The question here is which strain along [100] under uniaxial stress gives VNiPt (Imm2) a density of 13.238 g/cm³, within 0.010 g/cm³. We calculate the density with PBEsol, using VASP. For this question, the available settings are -2, -1, 0, +1 and +2 %, and we cannot compute any values in between.

We start at 0 % and obtain 13.334 g/cm³. So far the result is too high. We know that stretching a crystal usually lowers its density. This points to +1 %, which yields 13.284 g/cm³. From a linear estimate based on the last two runs, we expect the target near +1.9 %. We run at +2 %, the closest available setting, and obtain 13.242 g/cm³. This meets the target of 13.238 g/cm³ within the tolerance, and the search finishes after three runs.